Searching crystals of space group Amm2 that contain platinum for a chosen density

In this example we search 14 crystals of space group Amm2 that contain platinum for one with a density of 12.0 g/cm³, within 0.4 g/cm³. Each candidate's density is calculated in turn with PBEsol in VASP.

Before we start, here is the mean atomic mass of each candidate, which is known in advance.

| candidate | mean atomic mass (u) |
|---|---|
| MnFe11Pd2Pt2 | 79.51 |
| Ba2AuPtAs2 | 136.09 |
| CuAuPt4Sn2 | 159.78 |
| Fe3Pt2Re3 | 139.54 |
| Ni2PtRu3Si3 | 77.77 |
| Zr5Hf5Pt6 | 157.44 |
| Al3CoNiPt | 65.61 |
| La3GaIn2Pt3 | 144.59 |
| La2Ag3Pt3 | 148.33 |
| Co3PtSi4 | 60.53 |
| HfPtSi4 | 80.98 |
| TiAl3NiPt | 63.76 |
| AgAu2PdPt2 | 166.40 |
| Pd3PtRu2Si3 | 88.97 |

We can use earlier results for crystals of space group Amm2 that contain platinum here: those with a higher mean atomic mass mostly have a higher density, so this guides the choice. We start with HfPtSi4, whose density comes out as 9.0 g/cm³. Since the value is too low, we look for a higher mean atomic mass. Ba2AuPtAs2 has 136.09 u, and its result is 8.7 g/cm³. For Ba2AuPtAs2, the result moved away from the target, not towards it. The mean atomic mass clearly does not tell the whole story, so the search goes on. Since the value is too low, we look for a higher mean atomic mass. AgAu2PdPt2 has 166.40 u, and its result is 17.5 g/cm³. A straight line through the last two results puts the target at a mean atomic mass of about 147.46 u. Of the crystals left, La2Ag3Pt3 comes nearest, with 148.33 u, and it gives 12.0 g/cm³. That falls within the tolerance, so the search among the crystals is complete.